At which strain along [0001] under uniaxial stress does the minimum direct gap of BaPbSO (R3m) come to 1.83 eV, within 0.01 eV? Calculations with LDA in Quantum ESPRESSO give the answer. The crystal structures were relaxed beforehand with a different method, PBE. Keep in mind that runs exist for -2, -1, 0, +1 and +2 % only.

A first calculation at -2 % yields 1.76 eV. With the first run at the edge of the range and its value too low, there is just one direction left. We continue with -1 % and obtain 1.78 eV. The value moved toward the target, though not far enough. A run further on, at 0 %, gives 1.80 eV. That moved in the right direction but fell short, so we go on to +1 % and get 1.83 eV. This is within the tolerance, so the search stops here.